The question was which of 8 lead-doped crystals would give a substitution energy of 1.2 eV, with a tolerance of 0.1 eV. Candidates were calculated one after the other with PBEsol in the unnamed plane-wave code.

The change in volume per atom of each candidate was already known from earlier calculations and is listed below.

| candidate | crystal structure | defect | change in volume (%) |
|---|---|---|---|
| Al3Pt2 | P-3m1 | Pb-doped, cell of 45 atoms | 1.6 |
| NbN | NiAs type | Pb-doped, cell of 36 atoms | 2.6 |
| FeCo | CsCl type | Pb-doped, cell of 32 atoms | 2.8 |
| GaInSb2 | R3m | Pb-doped, cell of 32 atoms | 1.3 |
| AlSb | zinc blende | Pb-doped, cell of 54 atoms | 1.3 |
| GaAlAs2 | P3m1 | Pb-doped, cell of 48 atoms | 1.9 |
| Sn | diamond | Pb-doped, cell of 32 atoms | 0.6 |
| La2ScInO6 | P2_1/c | Pb-doped, cell of 40 atoms | 2.0 |

The choice of the next candidate followed earlier results for lead-doped crystals, in which a larger change in volume per atom was mostly accompanied by a higher substitution energy.

First, Pb-doped La2ScInO6 was calculated, giving a substitution energy of 2.9 eV. With the result too high, we chose Pb-doped AlSb, whose change in volume per atom of 1.3 % was smaller. Its calculation gave 1.2 eV. This was the crystal in question, found after two runs.